The elastic constant C33 across crystals that contain lanthanum: finding a match to a target

The task is to find, among 12 crystals that contain lanthanum, a crystal whose elastic constant C33 is 214 GPa to within 6 GPa. Candidates are computed one by one with SevenNet-0 in SevenNet. For reference, the table below lists the mean nearest-neighbour distance of every candidate, taken from earlier calculations.

| candidate | mean nearest-neighbour distance (Å) |
|---|---|
| LaAlPbO4 (I4mm) | 2.113 |
| CaLaAlO4 (I4mm) | 2.064 |
| LaLu2AlO6 (R3) | 2.063 |
| La2ScInO6 (R3) | 2.177 |
| LaTaSi2O8 (I-4m2) | 1.754 |
| LaCrPO (P4/nmm) | 2.426 |
| La3LuO6 (R-3) | 2.286 |
| LaTiSeO2 (P4/mmm) | 2.299 |
| La2PtSnO6 (R-3) | 2.166 |
| LaPbO (P4/nmm) | 2.660 |
| LiLaSb2 (P4/nmm) | 3.002 |
| BaLa2Cu2O6 (I4/mmm) | 2.153 |

In earlier results for crystals that contain lanthanum, candidates with a larger mean nearest-neighbour distance have mostly had a lower elastic constant C33, which points the search in a useful direction.

1. For the first candidate, La2PtSnO6, the calculation gives 120 GPa.
2. The value is below the target, so we turn to a crystal with a smaller mean nearest-neighbour distance. For LaTaSi2O8, at 1.754 Å, the result is 388 GPa.
3. A linear estimate based on the last two results suggests a mean nearest-neighbour distance of about 2.021 Å. We therefore calculate LaLu2AlO6, whose mean nearest-neighbour distance of 2.063 Å is the nearest remaining, and find 210 GPa.

The search is therefore over: this crystal meets the requirement.